The biaxial strain in the (0001) plane at which CoSn (P6/mmm) reaches a given volume per atom

This part of the data set asks at which biaxial strain in the (0001) plane the volume per atom of CoSn (P6/mmm) reaches 16.993 Å³, within 0.040 Å³. The answer comes from calculations with LDA in SIESTA 5.4.2. Within this data set, results can only be looked up at 0, +1.2, +2.4 and +3.6 %.

At 0 %, the first calculation gives 16.126 Å³. So far the value is too low. It is known that stretching a crystal usually gives it more volume. This points to +2.4 % as the next setting, and the run there gives 16.719 Å³. A straight line through the last two runs reaches the target at about +3.5 %. The nearest available setting is +3.6 %, which gives 17.016 Å³. This meets the target of 16.993 Å³ within the tolerance. The search took three runs in total.

The runs described above are summarised in the table below, in the order in which they were performed.

| strain (%) | volume per atom (Å³) |
|---|---|
| 0 | 16.126 |
| 2.4 | 16.719 |
| 3.6 | 17.016 |